The task was to find the biaxial strain in the (11-20) plane at which the mean nearest-neighbour distance of TiCoSi (P-62m) reached 2.369 Å, within 0.003 Å. This was answered with calculations using PET-OMat-S in UPET 0.3.1. Runs could be carried out only at -3.6, -2.4, -1.2 and 0 %.

We started at 0 %, which gave 2.419 Å. The value at that point was too high. Since stretching a crystal usually moves its atoms apart, the next run used -1.2 %, which gave 2.401 Å.

From the last two runs, a linear estimate placed the target near -3.3 %. We used the closest available setting, -3.6 %, and obtained 2.367 Å. The value fell within the tolerance around the target of 2.369 Å, which ended the search.